Among 12 crystals that contain nitrogen, we look for a Fermi velocity of 2.239 ×10⁵ m/s within 0.200 ×10⁵ m/s. Candidates are run one after another, with AM05 in VASP 6.6.1. The table lists the mean nearest-neighbour distance of each candidate from earlier calculations.

| candidate | structure | mean nearest-neighbour distance (Å) |
|---|---|---|
| TiWCN | R3m | 2.113 |
| TiN | P6_3/mmc | 2.006 |
| WMoN2 | Imm2 | 2.152 |
| NbAlCN | P3m1 | 1.984 |
| ZrInCN | P4/mmm | 2.289 |
| CrWN2 | Imm2 | 2.059 |
| TiMoCN | R3m | 2.107 |
| TiNbCN | R3m | 2.147 |
| NbMoN2 | P-3m1 | 2.174 |
| Ti2CN | R-3m | 2.123 |
| MnN | zinc blende | 1.824 |
| WMoN2 | P-3m1 | 2.162 |

We use a trend from earlier results for crystals that contain nitrogen: where the mean nearest-neighbour distance is larger, the Fermi velocity is mostly higher. We start with WMoN2 (P-3m1), which gives 7.565 ×10⁵ m/s. Too high. Next is MnN, whose mean nearest-neighbour distance is smaller, at 1.824 Å. The result is 1.391 ×10⁵ m/s. The value is below the target. We move to a larger mean nearest-neighbour distance and try NbAlCN (1.984 Å), which gives 2.326 ×10⁵ m/s. That is the crystal we were after. The search ends.